A search is made among 13 crystals that contain nitrogen for a Grüneisen parameter of 0.845, within 0.050. One candidate at a time is calculated, with PET-OMAD-S in UPET 0.3.1.

Values of bulk modulus from earlier calculations are given for each candidate in the table below.

```
candidate,bulk modulus (GPa)
GaIn3N4 (P-4m2),140.10
ZrHf3N4 (Pm-3m),263.12
In3BN4 (P-43m),170.40
Hf2NbC2N (I4mm),250.57
Sc2AlInN4 (R-3m),204.47
Ti4CN3 (Pm-3m),280.25
Ca2BrN (R-3m),57.63
In4As3N (P-43m),66.94
VN (WC type),310.22
In3P2N (I-4m2),81.53
Hf4CN3 (Pm-3m),260.20
Sc3InN4 (Pm-3m),197.93
TaWN (P4/nmm),320.68
```

Among crystals that contain nitrogen, a higher bulk modulus has mostly gone with a larger Grüneisen parameter in earlier results. The choice is guided by this. First candidate: TaWN. Result: 1.567. Above target, so the next candidate has a lower bulk modulus: In3BN4 at 170.40 GPa, giving 0.988. From a straight line through the two latest results, a bulk modulus of about 133.28 GPa is expected to meet the target. GaIn3N4, with 140.10 GPa, is nearest among the remaining ones. Result: 0.823. This crystal matches the target, so the search is stopped. Total: three runs.